Pressure and the density of LaS (rock salt)

The task is to locate the pressure for which the density of LaS (rock salt) equals 5.99 g/cm³, with a tolerance of 0.02 g/cm³. All runs use PBEsol in Quantum ESPRESSO 7.5. Calculations are available only at 0, 1.5, 3, 4.5 and 6 GPa, so the question can be answered only for these settings.

For the first run, at 0 GPa, the value obtained is 5.80 g/cm³.

It is known that pressure raises the density. With the current value too low, the search therefore continues at 1.5 GPa, where the result is 5.90 g/cm³.

According to a linear estimate from the last two runs, the target lies at about 2.8 GPa. A run at the nearest available setting, 3 GPa, gives 5.98 g/cm³.

The result is close enough to the target value of 5.99 g/cm³, so the search ends after three runs.